At which share of Si replaced by Ge does the lattice parameter a of SiO2 (P6_3/mmc) come to 5.26 Å, within a tolerance of 0.02 Å? Calculations with rigid-ion Morse, carried out in LAMMPS 22 Jul 2025, are used to answer this. Runs were possible at 0, 25, 50, 75 and 100 % only, and the discussion below is confined to these settings.

The search begins at 100 %, where the result is 5.61 Å. An extreme setting was chosen for the first run, and the result exceeds the target. Consequently the search is confined to one side of the range. The next run, at 50 %, returns 5.43 Å.

A linear estimate based on the last two runs places the target near 3 %. The closest setting that can be used is 0 %, and there the result is 5.25 Å. This is sufficiently close to the target value of 5.26 Å, and the search ends here.

For reference, the following table lists every run in the sequence in which it was performed.

```
share replaced (%)  a (Å)
100                  5.61
50                   5.43
0                    5.25
```